Calculations with PBE (VASP) were used to establish which pressure brings the mean nearest-neighbour distance of AlH3 (R-3c) to 1.7186 Å, with a tolerance of 0.0010 Å. At 0, 1.5, 3 and 4.5 GPa, and at no other setting, runs could be performed.

The first run, at 0 GPa, gives 1.7227 Å.
It is known that pressure usually brings the atoms closer together. With the current value too high, 3 GPa is chosen next and yields 1.7097 Å.
Next, 1.5 GPa is chosen as the available setting nearest to 0.9 GPa, where a straight line through the last two results meets the target. It gives 1.7159 Å.
Although 1.7186 Å falls between the results for the neighbouring settings 0 GPa and 1.5 GPa, neither comes within the tolerance. Of the two, 1.5 GPa is closer, giving 1.7159 Å. Interpolating linearly between them places the target at about 0.9 GPa.